Control of the volume per atom of Bi6Te5Se (P3m1) by the biaxial strain in the (0001) plane

The task is to find the biaxial strain in the (0001) plane at which Bi6Te5Se (P3m1) has a volume per atom of 32.131 Å³, within 0.060 Å³, using PBE+D3(BJ) in VASP. Calculations are available only at the following settings: -3, -2, -1 and 0 %.

A first run is made at 0 %. It gives 32.860 Å³.
It is known that stretching a crystal usually gives it more volume. As the value is too high, the search moves to −2 % and obtains 32.289 Å³.
A linear estimate from the last two runs points to about −2.6 %. The closest setting available is −3 %, which gives 32.011 Å³.
The target of 32.131 Å³ falls between the results for −3 % and −2 %, which are neighbours among the available settings. Neither result is within the tolerance, so the search ends without a match. The nearest value, 32.011 Å³, comes from −3 %, and linear interpolation places the target at about −2.6 %.

The runs appear in the table below in the order in which they were carried out.

| strain (%) | volume per atom (Å³) |
|---|---|
| 0 | 32.860 |
| −2 | 32.289 |
| −3 | 32.011 |